The task is to determine the biaxial strain in its plane that brings the ionisation energy of ZrSn2S6 (single layer) to 6.685 eV, allowing a deviation of 0.006 eV. Each run is a PBEsol calculation in GPAW 26.7.0. All structures had been relaxed with PBE before these calculations were made. Consider only -1, -0.5, 0, +0.5 and +1 %, since runs at any other setting are not possible here.

We begin at 0 % and obtain 6.656 eV. The value is below the target, and a single point gives no direction. We therefore try -1 %, which gives 6.593 eV.

The line through the two most recent results meets the target at roughly +0.46 %. Rounded to an available setting, this is +0.5 %, giving 6.685 eV. The result is within the tolerance of the target value, so no further run is needed. The search took three runs.

The runs described above are listed below in the order in which they were made.

```
strain (%)  ionisation energy (eV)
0                            6.656
-1                           6.593
0.5                          6.685
```